## Control of minimum direct gap in BiSbO4 (Cmmm) by strain along [001] under uniaxial stress

The objective is a minimum direct gap of 1.778 eV for BiSbO4 (Cmmm), to within 0.009 eV, by adjusting the strain along [001] under uniaxial stress. Each run is a PBE calculation in VASP. Only the following settings can be evaluated: 0, +0.8, +1.6 and +2.4 %.

An initial run is made at +1.6 % and gives 1.715 eV.
Since the result falls short of the target and the direction is not yet known, a further run is made at +2.4 %, giving 1.656 eV.
The linear estimate based on the last two runs is approximately +0.75 %. The closest setting that can be used is +0.8 %, and it yields 1.773 eV.
The result is close enough to the target, and the search stops after three runs.